Target: a transverse speed of sound of 2.133 km/s (tolerance 0.009 km/s) for Pt3Sn (Cu3Au type), to be reached by adjusting the pressure. Method PBEsol, code VASP. The choice of setting is restricted to 0, 3, 6, 9 and 12 GPa.

At 6 GPa, the result is 2.045 km/s. This is under the target. A second point is needed to see which way to move, so the next run is at 9 GPa: 2.088 km/s.

From the last two runs, a linear estimate gives roughly 12.1 GPa. The closest setting that can be used is 12 GPa. It yields 2.128 km/s. This matches the target within tolerance. Three runs in total.